Searching among crystals of space group C2/m for a prescribed transverse speed of sound

We search 15 crystals of space group C2/m for one with a transverse speed of sound of 3.91 km/s to within 0.10 km/s, computing each candidate in turn with MACE-MPA-0 in MACE 0.3.16. The table lists the volume per atom for every candidate, taken from previous calculations.

| candidate | volume per atom (Å³) |
|---|---|
| ThBaTe4 | 36.057 |
| Y4PIO4 | 18.706 |
| Zr4VCr2N7 | 10.871 |
| MgS2 | 20.634 |
| Li2TaBiN4 | 11.927 |
| Co3Pd | 12.213 |
| Cs2NaCuO2 | 30.885 |
| Zr4Cr3N7 | 10.730 |
| Zr6C5 | 14.374 |
| In2Ag3BiO6 | 16.526 |
| NaLa3Au2O6 | 19.834 |
| KScHf2O6 | 16.150 |
| Cu5Pt | 12.722 |
| Ti2W3Si4 | 14.486 |
| Ca4SeCI2 | 27.867 |

For crystals of space group C2/m, a lower transverse speed of sound has mostly been found together with a larger volume per atom, and the selection relies on this.

The search begins with ThBaTe4. Its calculated transverse speed of sound is 1.34 km/s.

To raise the result, the search moves to a smaller volume per atom with Ti2W3Si4 (14.486 Å³), which gives 2.67 km/s.

Since the value lies below the target, we choose Zr4Cr3N7, a crystal with a smaller volume per atom (10.730 Å³). It returns 3.94 km/s.

This is the crystal sought, and the search ends after three runs.